At what strain along [010] under uniaxial stress does the volume per atom of Si4GeC5 (Cm) reach 10.75 Å³, within 0.02 Å³? Calculations with PET-OMAD-S in UPET 0.3.1 are used to answer this. The available settings are limited to -1.5, 0, +1.5 and +3 %.

The first run, at 0 %, gives 10.64 Å³.

So far the value is too low. The next setting, +3 %, is chosen on the side indicated by the fact that stretching a crystal usually gives it more volume, and it gives 10.85 Å³.

A linear estimate from the last two runs places the target near +1.6 %. The closest setting that can be run is +1.5 %, and it gives 10.74 Å³.

This meets the target of 10.75 Å³ within the tolerance, and no further runs are needed.